### The pressure required for a given lattice parameter c of TiAl (WC type)

The aim is to establish the pressure for which the lattice parameter c of TiAl (WC type) lies within 0.0200 Å of 4.5599 Å. To this end, runs at several settings were made with SevenNet-0 in SevenNet 0.13.0. Calculations can be performed only at the following settings: 0, 4, 8 and 12 GPa.

The first run, at 0 GPa, gives 4.7571 Å. The next run uses 4 GPa and gives 4.5542 Å. This setting was chosen because the value so far was too high, and pressure usually shortens the lattice parameters.

The run at 4 GPa, giving 4.5542 Å, satisfies the target of 4.5599 Å. In all, two runs were made. Interpolated between the runs, the exact target of 4.5599 Å lies at approximately 3.89 GPa.